Locating the strain along [0001] under uniaxial stress at which Zn4TeSeS2 (P3m1) attains a given volume per atom

The aim of this series is to determine at which strain along [0001] under uniaxial stress the volume per atom of Zn4TeSeS2 (P3m1) reaches 23.381 Å³, within 0.040 Å³. Calculations with Stillinger-Weber in LAMMPS 22 Jul 2025 are used to answer this. The runs are restricted to 0, +1.5, +3 and +4.5 %, and no other settings are available.

The initial run was made at 0 % and produced 22.915 Å³.
It is established that stretching a crystal usually gives it more volume. Given that the value so far is too low, the next setting to examine is +1.5 %, and its result is 23.089 Å³.
On a straight-line estimate through the last two results, the target lies at about +4.0 %. The next run was therefore made at +4.5 %, the nearest possible setting, and gave 23.458 Å³.
The target lies between the results at +1.5 % and +4.5 %, so the next run was made at +3 %, which lies between them. It gave 23.273 Å³.
The available settings do not permit a result within the tolerance. The results for +3 % and +4.5 %, which are adjacent, bracket the target of 23.381 Å³ without either falling inside the tolerance. The setting +4.5 % comes nearest, with 23.458 Å³, and linear interpolation gives an estimate of about +3.9 % for the target.